Problem: which of 11 crystals of four elements has an effective electron mass of 0.847 mₑ, within 0.010 mₑ? The effective electron mass is calculated for one candidate at a time with PBE in the unnamed plane-wave code. For each candidate, the minimum direct gap from earlier calculations is listed here.

| candidate | minimum direct gap (eV) |
|---|---|
| HfTiGe2O6 (P4/mmm) | 1.525 |
| HfSi2SnO8 (Cmmm) | 2.565 |
| MgPb2Te2Se (P-3m1) | 0.770 |
| CdSn4Te2S3 (R3m) | 0.664 |
| ZnCdSiO4 (Pmma) | 1.135 |
| SiPb2N2Cl2 (C2/m) | 2.576 |
| ScAl3Ga2N6 (C2/m) | 2.975 |
| Mg3ZrSn2O9 (P-3m1) | 1.590 |
| ZnCd2Se2S (I-4m2) | 0.765 |
| ZrHf2SnO8 (I-42m) | 3.741 |
| Sr4AlSbO8 (C2/m) | 2.797 |

Among crystals of four elements, earlier results show that the effective electron mass is mostly larger where the minimum direct gap is larger. This rule guides the search.

For SiPb2N2Cl2, the first candidate, the result is 0.556 mₑ. As the value falls short of the target, the next candidate should have a larger minimum direct gap. This is ZrHf2SnO8, at 3.741 eV, which gives 0.840 mₑ. Since this crystal meets the target, the search is complete after two runs.